The task: among 12 sheets that contain zirconium, find one with an ionisation energy of 6.815 eV, within 0.040 eV. Each candidate is calculated in turn with rev-vdW-DF2 in CP2K. Before these calculations, the crystal structures had been relaxed with another method, PBE+D3(BJ).

Each candidate has a known band gap. These values come from earlier calculations and are listed below.

```
candidate	form	band gap (eV)
ZrHf2Ti2S10	2 layers	0.53
ZrHfSe4	single layer	0.42
ZrSe3	single layer	0.24
ZrHfSn2S8	single layer	1.30
ZrHfN2Cl2	2 layers	2.04
ZrHf3S8	single layer	1.19
ZrHf2Se2S4	2 layers	0.75
ZrHfS4	single layer	1.12
Zr2HfS6	single layer	1.12
ZrHf2Se4S2	2 layers	0.48
ZrHf2Se6	single layer	0.47
ZrSnS4	single layer	0.20
```

For sheets that contain zirconium, earlier results help. When the band gap is larger, the ionisation energy is mostly higher as well. The choice follows this trend. The search begins with ZrSnS4. It gives 6.752 eV. The value is below the target. Next is ZrSe3, with a larger band gap of 0.24 eV. It gives 5.438 eV. The result for ZrSe3 moved away from the target. The rule of thumb failed here. Band gap is not all that counts. The search goes on. Since the value is too low, we choose ZrHfN2Cl2, whose band gap is larger at 2.04 eV. The result is 6.825 eV. This is within the tolerance. It is the crystal we were looking for.